### Screening crystals of space group Cc for maximum zone-centre phonon frequency without LO shift

Which of 12 crystals of space group Cc has a maximum zone-centre phonon frequency without LO shift of 604.17 cm⁻¹, within 30.00 cm⁻¹? Candidates are calculated one after another with PET-OMat-S in UPET. Each candidate's bulk modulus, taken from earlier calculations, is shown in the following table.

| candidate | bulk modulus (GPa) |
|---|---|
| GaCuSeS | 66.7 |
| TiMoN2 | 268.8 |
| InAuSn3 | 49.6 |
| ZrHfSi3 | 132.2 |
| HfAu2S3 | 5.8 |
| Hf3TiN2 | 187.3 |
| WSnO5 | 82.7 |
| Li2VO3 | 105.4 |
| BaPI | 26.0 |
| NbVO5 | 99.8 |
| ScAgSeS | 50.7 |
| Ni3IrSi4 | 176.1 |

Earlier results for crystals of space group Cc show that those with a higher bulk modulus mostly have a higher maximum zone-centre phonon frequency without LO shift. This guides the choice among the candidates.

1. For Hf3TiN2, the first candidate, the calculation gives 562.70 cm⁻¹.
2. The value is below the target. A candidate with a higher bulk modulus, TiMoN2 at 268.8 GPa, gives 613.47 cm⁻¹.

With this result, the crystal sought has been found, and the search stops after two runs.